Out of 14 crystals that contain germanium, which one comes to a density of 6.38 g/cm³, within 0.20 g/cm³? We check the candidates one after another with RPBE in VASP 6.6.1. To guide the search, the mean atomic mass of each candidate is listed below:

```
candidate     structure  mean atomic mass (u)
Si3Ge3Sn2          P3m1                 67.45
SiGeSn2            P3m1                 84.53
MgGeO3              R-3                 28.99
LaFe2Ge2         I4/mmm                 79.17
Pd2SiGe          Pmn2_1                 78.39
Si22GeSn             P1                 33.72
Pt2SiGe          Pmn2_1                122.72
GePb        zinc blende                139.91
Ni2SiGe          Pmn2_1                 54.53
Si3Ge               R-3                 39.22
Ge2SnPb             R3m                117.79
TiMoGe              R3m                 72.15
ZrHfTiGeO8          I-4                 43.18
SiGe7              Pmm2                 67.06
```

Among crystals that contain germanium, a higher mean atomic mass has mostly gone together with a higher density in earlier results. That helps decide which candidate to try. We start with Pd2SiGe, which comes out at 8.07 g/cm³. The result is above the target, so we turn to a crystal with a lower mean atomic mass, namely Ni2SiGe (54.53 u), which gives 6.82 g/cm³. A linear estimate from the last two results points to a mean atomic mass near 46.13 u. Of those still untested, ZrHfTiGeO8 is closest at 43.18 u, and it comes out at 6.47 g/cm³. That settles it: this crystal is the one we were after.